# Adjustment of biaxial strain in the (001) plane to obtain a given maximum zone-centre phonon frequency without LO shift in Si5C3 (P-43m)

The aim is to find the biaxial strain in the (001) plane for which Si5C3 (P-43m) has a maximum zone-centre phonon frequency without LO shift of 702.7 cm⁻¹, to within 3.0 cm⁻¹. Calculations with PBE, carried out in GPAW, serve this purpose. The set of permitted settings comprises -3, -1.5, 0, +1.5 and +3 % and nothing beyond these.

At 0 %, the first run produces a value of 646.6 cm⁻¹. The value falls short of the target, but one run gives no indication of the direction to take. A second run at +1.5 % gives 641.7 cm⁻¹.

Since the last change led away from the target, a setting on the other side, -1.5 %, is tried next. It gives 690.0 cm⁻¹. The last step went in the right direction but not far enough. The next run is therefore made at -3 %, further along, and gives 702.2 cm⁻¹. With this result the target of 702.7 cm⁻¹ is met within the tolerance, and the search is complete.